# Search over biaxial strain in the (0001) plane for a prescribed density of SrHgO2 (R-3m)

To identify the biaxial strain in the (0001) plane giving a density of 6.52 g/cm³ (tolerance 0.01 g/cm³) for SrHgO2 (R-3m), we performed r2SCAN calculations in VASP 6.6.1 at several settings. Runs are available at -1.5, -0.75, 0, +0.75 and +1.5 % and at no other settings.

The initial setting of -1.5 % results in 6.66 g/cm³.

The value obtained so far is too high. Since stretching a crystal usually lowers its density, the next run was made at 0 %, which gives 6.51 g/cm³. As this falls within the tolerance, the search stops, having taken two runs in total.